Finding the thickness of a film with (001) faces that gives YN (rock salt) its target electron affinity

At which thickness of a film with (001) faces does the electron affinity of YN (rock salt) hit 2.88 eV, within 0.03 eV? We find out by running PBE calculations in Quantum ESPRESSO. For this study, runs are limited to 4.9, 7.4, 9.8 and 12.3 Å, with nothing in between.

Our first run is at 4.9 Å. It comes out at 2.27 eV. Run one was already at the end of the range, and the value was too low. That leaves one direction to go, so the next run used 7.4 Å. Result: 2.82 eV.

The last step went the right way but not far enough, so we go further, to 12.3 Å. It gives 2.99 eV. With the target somewhere between 7.4 Å and 12.3 Å, we pick 9.8 Å from that range. It comes out at 2.90 eV. That is inside the tolerance, so the search stops here after four runs.